ZnSiN2 (P3m1): biaxial strain in the (0001) plane needed for a given minimum direct gap

For ZnSiN2 (P3m1), the question is which biaxial strain in the (0001) plane gives a minimum direct gap of 0.80 eV within 0.01 eV. Each run is a PBEsol calculation in SIESTA. The entries for this crystal cover 0, +0.75, +1.5 and +2.25 % and no other settings.

The search begins at +2.25 % with a result of 0.56 eV. A value below the target at the end of the range leaves only one direction open. The run with +0.75 % comes next and gives 0.72 eV. A linear estimate through the last two points gives about 0.00 %, so the next run is at 0 %. It yields 0.80 eV. The run at 0 % gives 0.80 eV, which meets the target of 0.80 eV.